For Al5GaAs2P4 (Cm), we search for the share of P replaced by C that gives a lattice parameter c of 9.288 Å, within 0.010 Å. Each run uses GFN1-xTB in tblite. We can run the calculations only at 0, 8.33, 12.5 and 25 %.

The first run, at 0 %, gives 9.393 Å. Our first run sits at an extreme setting, and its value comes out too high. Only settings on one side remain, so we try 12.5 % next, which gives 9.283 Å. This meets the target of 9.288 Å within the tolerance, which ends the search after two runs.